Using r2SCAN+SOC in the unnamed code, I look for the biaxial strain in the (111) plane at which the strain normal to the plane of BaCaTi2O6 (Fm-3m) equals 0.9 %, within 0.1 %. Keep in mind that the calculations cover just -1.5, -0.75, +0.75 and +1.5 %. Values in between were not computed.

Starting at −0.75 %, I obtain 0.5 %.
The current result is too low. I use the fact that a crystal that is stretched in a plane usually gets thinner across it to choose the side, and run −1.5 %. The result is 0.9 %.
That is close enough to 0.9 %, and the search ends.